## Which of the crystals that contain selenium has the wanted density?

Using LDA in SIESTA, we calculate the density of 13 crystals that contain selenium one at a time until one comes to 7.630 g/cm³, within 0.200 g/cm³.

For every candidate we already know the mean atomic mass, given in the following table.

| candidate | structure | mean atomic mass (u) |
|---|---|---|
| Pt3TeSe5 | P3m1 | 123.08 |
| Ca2TeSe | P-6m2 | 71.68 |
| Hg4Te2SeS | P4/mmm | 146.07 |
| HfSe2 | Pca2_1 | 112.14 |
| Ge3TeSe2 | C2/c | 83.91 |
| Ge2SeS | R-3m | 64.07 |
| GeBiSbSe4 | I-4m2 | 102.75 |
| Mo4Se7S | R3m | 80.72 |
| NbWMo2Se8 | Pmm2 | 91.70 |
| Zr4Te2Se3S3 | Pm | 79.43 |
| Zn2SnSe3 | Immm | 81.06 |
| AlAgSe2 | I-42d | 73.20 |
| Pt4TeSe6S | Pm | 117.82 |

Earlier results for crystals that contain selenium show that those with a higher mean atomic mass mostly have a higher density, and we use this to guide the choice.

1. We start with Ge2SeS, which gives 5.211 g/cm³.
2. Since this falls short, the next candidate should have a higher mean atomic mass. We take NbWMo2Se8, with 91.70 u, and get 7.654 g/cm³.

With this result inside the tolerance, the search has found its crystal after two runs.